For HfC (rock salt), the share of Hf replaced by Nb that brings the density to 12.96 g/cm³ within 0.30 g/cm³ was sought through calculations with PET-OMAD-S in UPET. Results can be obtained at 0, 25, 50, 75 and 100 %, and at no other settings.

The calculation at 100 %, the first of the series, gave 7.90 g/cm³. Since the first run, at the outermost setting, gave too low a value, only one direction was left open. Accordingly, 50 % was examined next, and 10.60 g/cm³ was obtained.

According to a straight line through the two latest results, the target lies at about 6 %. At 0 %, the nearest possible setting, 12.91 g/cm³ was obtained. This result is within the tolerance, so the search was concluded.